### Search over biaxial strain in the (001) plane for a chosen effective electron mass of ZrTiO4 (Pmn2_1)

I looked for the biaxial strain in the (001) plane that gives ZrTiO4 (Pmn2_1) an effective electron mass of 3.058 mₑ, allowing 0.100 mₑ either way. The calculations use PBEsol in VASP 6.6.1. The available runs cover -2, -1, 0, +1 and +2 % and nothing in between.

The run at 0 % comes out at 0.928 mₑ.
That is too low, and one run does not tell me which way to go, so I try +1 % next. It gives 0.916 mₑ.
That moved away from the target. I switch to -1 %, on the other side, and get 0.943 mₑ.
The last step went the right way but not far enough, so I go further, to -2 %. It gives 3.123 mₑ.
That is within the tolerance, so I ended the search here after four runs.
An interpolation between the runs puts exactly 3.058 mₑ at about -1.97 %.